**The strain along [001] under uniaxial stress required for a chosen volume per atom in LiF (rock salt)**

At which strain along [001] under uniaxial stress does the volume per atom of LiF (rock salt) come to 8.114 Å³, to within 0.006 Å³? We answer this question with PET-MAD-S 1.6 calculations in UPET 0.3.1. Only the settings 0, +1, +2 and +3 % may be used for runs. Intermediate values are not accessible.

A first calculation at 0 % gives a value of 8.031 Å³. We know from physics that stretching a crystal usually gives it more volume. With the present value too low, the appropriate next setting is +2 %, and the calculation there gives 8.113 Å³. The result is within the tolerance, so the target of 8.114 Å³ is met and no further runs are needed.